# Crystals of space group R3 and the search for a wanted formation energy

The task is to find, among 15 crystals of space group R3, a crystal with a formation energy of 0.4060 eV/atom within 0.1000 eV/atom. We use LDA in VASP 6.6.1 and treat the candidates one by one.

The starting point is the volume per atom of each candidate, which earlier calculations supply as follows.

| candidate | volume per atom (Å³) |
|---|---|
| GaIn6Sb7 | 32.8 |
| Si5Ge2PbC4 | 14.4 |
| Li2NbOsO6 | 10.1 |
| NaTaNbCuO6 | 11.0 |
| MgHfBi2O6 | 12.9 |
| YSc2InO6 | 12.1 |
| Fe3RuSi4 | 11.1 |
| Na2TaNbO6 | 11.5 |
| Na2TaVO6 | 10.8 |
| HfTiPt2O6 | 11.4 |
| AlGa2InSe6 | 21.5 |
| Fe4Si3Pb | 12.3 |
| YAl5N6 | 11.2 |
| Ir3RuSi3Ge | 13.3 |
| ScAlGa2S6 | 18.1 |

The choice of candidates draws on earlier results for crystals of space group R3: within this group, a higher formation energy mostly accompanies a larger volume per atom.

For Fe4Si3Pb, our first candidate, the calculation yields -0.1826 eV/atom. We are below the target and move to Si5Ge2PbC4, whose volume per atom of 14.4 Å³ is larger. This gives 0.3663 eV/atom. This crystal matches the target 0.4060 eV/atom and ends the search after two runs.